The aim here is to find the share of Hf replaced by Nb at which HfC (rock salt) attains a volume per atom of 12.24 Å³, to within 0.06 Å³. The answer comes from calculations with PET-OMAD-S, run in UPET. Within this study, a crystal can be computed at 0, 25, 50, 75 and 100 % only.

An initial run is made at 25 %, and it gives 11.88 Å³. The result is too low. To learn which way the value moves, a second calculation is made at 75 %, which returns 11.29 Å³. The change was in the wrong direction, and the next calculation is placed on the other side, at 0 %. The result is 12.25 Å³. That is close enough to the target of 12.24 Å³, so the search stops after three runs. Between the runs, the value should pass through exactly 12.24 Å³ at approximately 0.7 %.